This search looks for a minimum direct gap of 4.003 eV, within 0.200 eV, among 10 crystals of four elements. Each candidate is calculated in turn, using TPSS in VASP. Before these calculations, all structures had been relaxed with PBE.

The mean atomic mass is already known for each candidate:

| candidate | structure | mean atomic mass (u) |
|---|---|---|
| AlGaIn2N4 | Cm | 47.80 |
| AlGa2InP4 | Cm | 50.64 |
| TiSnPb2O6 | Fm-3m | 67.70 |
| LaYAl2O6 | R32 | 37.78 |
| AlGa2P3O12 | C2 | 25.07 |
| Al3Ga2SbAs4 | R3m | 64.18 |
| Li16Nb2N8O | R-3 | 15.74 |
| MgScGaO4 | R3m | 29.00 |
| La2AlBiO6 | P-6m2 | 60.98 |
| Ba2TaBiO6 | R-3 | 76.06 |

In earlier results for crystals of four elements, the mean atomic mass and the minimum direct gap mostly move in opposite directions. A higher mean atomic mass points to a smaller minimum direct gap. This guides the search.

First we calculate AlGa2InP4. The minimum direct gap is 1.597 eV.

This is too low. So a crystal with a lower mean atomic mass is next: AlGa2P3O12, with 25.07 u. It gives 5.051 eV.

A straight line through the last two results points to a mean atomic mass of about 32.83 u. So MgScGaO4, with 29.00 u, is next. This gives 3.249 eV.

The search ends without a match. Based on the results so far and the search rule, the wanted crystal should have a mean atomic mass between 25.07 u and 29.00 u. No untried candidate has a mean atomic mass in that range. The closest result was for MgScGaO4, with 3.249 eV.